Net spin moment per atom across crystals that contain tin: finding a suitable candidate

The task is to find which of 11 crystals that contain tin has a net spin moment per atom of 1.32 μB, within 0.05 μB. The net spin moment per atom is computed with PBEsol in SIESTA 5.4.2, one candidate at a time. Structural relaxation was done separately, with PBE, ahead of the calculations reported here.

From earlier calculations, the density of states near the Fermi level of each candidate is already known:

| candidate | structure | DOS within 0.2 eV of the Fermi level (states/eV per atom) |
|---|---|---|
| Mn3Fe3Sn2N2 | P-4m2 | 0.836 |
| In2CuSnO6 | P-6m2 | 0.199 |
| Sr2RuSnO6 | I4/m | 0.447 |
| Mn3Sn | P6_3/mmc | 0.931 |
| Mn2CdFe4Sn | R-3m | 1.207 |
| CdCu2SnO4 | P-3m1 | 0.608 |
| RuSnPb2O6 | P4/mmm | 0.376 |
| FeSnBi2O6 | Cm | 0.277 |
| CuSn3O4 | P4/mmm | 0.504 |
| CoAgSnSb | Pmn2_1 | 0.656 |
| La2CoSnO6 | Fm-3m | 0.603 |

In earlier results for crystals that contain tin, candidates with a higher density of states near the Fermi level mostly showed a larger net spin moment per atom. That trend guides the selection here. First up is CuSn3O4, with a calculated net spin moment per atom of 0.00 μB. Since the value is too low, the next choice is Mn2CdFe4Sn, whose density of states near the Fermi level of 1.207 states/eV per atom is higher. It yields 1.84 μB. The last two results, joined by a straight line, indicate a density of states near the Fermi level of about 1.008 states/eV per atom. The next candidate is therefore Mn3Sn, whose density of states near the Fermi level of 0.931 states/eV per atom is closest, and the calculation gives 1.32 μB. Target met: Mn3Sn gives 1.32 μB.